# Finding the pressure at which YIr2Si2 (I4/mmm) reaches a set mean nearest-neighbour distance

The aim is to find the pressure at which YIr2Si2 (I4/mmm) has a mean nearest-neighbour distance of 2.529 Å, to within 0.002 Å. The runs use r2SCAN in the unnamed plane-wave code. The settings available for the runs are 0, 3, 6 and 9 GPa, and no others.

At 0 GPa, the first result is 2.539 Å.

The value so far is too high. Since pressure usually brings the atoms closer together, we move to 3 GPa, which gives 2.529 Å.

This is within the tolerance, so the search ends here.